# Locating the biaxial strain in the (001) plane at which In6Se7 (P2_1/m) attains a target volume per atom

For In6Se7 (P2_1/m), the biaxial strain in the (001) plane required for a volume per atom of 25.61 Å³ within 0.04 Å³ is located by successive PET-OMAD-S runs in UPET. Calculations are available only at the following settings: 0, +0.8, +1.6 and +2.4 %.

The first run, at +1.6 %, gives 25.68 Å³.

The result so far is too high. Given that stretching a crystal usually gives it more volume, +0.8 % is chosen next and yields 25.49 Å³. The search terminates with no qualifying setting. Between the neighbouring settings +0.8 % and +1.6 % the result crosses the target of 25.61 Å³, but both values miss it by more than the tolerance. +1.6 % comes closest with 25.68 Å³, and linear interpolation locates the target at roughly +1.31 %.